The aim here is to find the thickness of a film with (11-20) faces at which HfSiC2 (P3m1) has a surface energy of 1.332 J/m², give or take 0.020 J/m². Each run uses PET-OMAD-S in UPET 0.3.1. Runs can be done only at 5, 6.7, 8.4 and 10.1 Å, and at no other settings.

The search opens with a run at 6.7 Å. The result is 1.507 J/m².
That is above the target, and a single run does not show which way to move, so a second run is made at 8.4 Å. It gives 1.430 J/m².
Right direction, but still short of the target. The next run is further along, at 10.1 Å, and gives 1.333 J/m².
That falls within tolerance, which finishes the search in three runs.